# Work function as a selection criterion within films that contain silicon

This section describes a search among 9 films that contain silicon for a work function of 4.54 eV, within a tolerance of 0.03 eV. Each candidate was calculated in turn with PBE as implemented in VASP. Earlier calculations give the mean nearest-neighbour distance of every candidate. These values are collected in the table below.

```
candidate,crystal structure,film,mean nearest-neighbour distance (Å)
Ni2PtSi6(11-20),P-3m1,3.9 Å,2.347
MoSiC2(11-20),R3m,6.2 Å,1.883
NiPdSiGe(100),Pmn2_1,5.0 Å,2.341
CeCu2SiGe(100),I4mm,4.1 Å,2.504
VW3Si8(010),Immm,7.9 Å,2.532
VSi2(0001),P6_222,8.5 Å,2.482
HfPtSi2(010),Pmc2_1,13.6 Å,2.543
Mn2SiGe(100),P2_1,9.3 Å,2.372
Pt2SiGe(010),Pmc2_1,12.1 Å,2.420
```

The choice is guided by earlier results for films that contain silicon: those with a larger mean nearest-neighbour distance mostly have a smaller work function. A first calculation for VSi2(0001) gives 4.13 eV. The result falls short of the target, which points to a crystal with a smaller mean nearest-neighbour distance. For NiPdSiGe(100), with 2.341 Å, the value is 4.46 eV. This is below the target, so we turned to MoSiC2(11-20), whose mean nearest-neighbour distance of 1.883 Å is smaller. Its result is 4.56 eV. The search is complete: this is the crystal being looked for.